Among 12 crystals that contain magnesium, which one has a band gap of 3.0 eV, to within 0.1 eV? Each candidate is calculated in turn with revPBE, using GPAW 26.7.0. Structural relaxation was done beforehand, with PBEsol.

The table below lists the mean atomic mass of each candidate, which is already known.

| candidate | mean atomic mass (u) |
|---|---|
| Mg2Mn3AlSe8 (R-3m) | 62.30 |
| Mg3Zn3TeSe5 (P31m) | 65.96 |
| MgZrAl2O6 (P4/mmm) | 26.55 |
| MgZnHgS3 (P3m1) | 64.41 |
| Mg3ZnO4 (Pm-3m) | 25.29 |
| MgSiP2 (R-3m) | 28.58 |
| MgPbSeS (R3m) | 85.63 |
| MgRh6P4 (P-6m2) | 69.61 |
| Mg3Ti2O7 (Cmc2_1) | 23.39 |
| MgS (wurtzite) | 28.18 |
| Mg2RuO4 (Cmce) | 30.53 |
| MgZn2Se3 (P3m1) | 65.33 |

To guide the choice, we rely on earlier results for crystals that contain magnesium: where the mean atomic mass is higher, the band gap is mostly smaller. First, MgRh6P4 is calculated, giving a band gap of 0.0 eV. This is too low, so the next candidate should have a lower mean atomic mass: Mg3Ti2O7, with 23.39 u. It gives 3.0 eV. That is within the tolerance, so the search ends here after two runs.